This search asks which pressure gives Hf5SiN8 (I-4) a minimum direct gap of 2.71 eV, to within 0.01 eV. Each step is an HSE06@PBE calculation in GPAW. We take the structures as relaxed with PBE and do not relax them again. We can compute the crystal only at 0, 2, 4 and 8 GPa.

A first calculation at 0 GPa yields 2.75 eV. No setting lies past the first one, and that first run gives a value that is too high. The search therefore turns to the remaining side and tries 4 GPa, which produces 2.71 eV. That is within the tolerance, so the search stops here.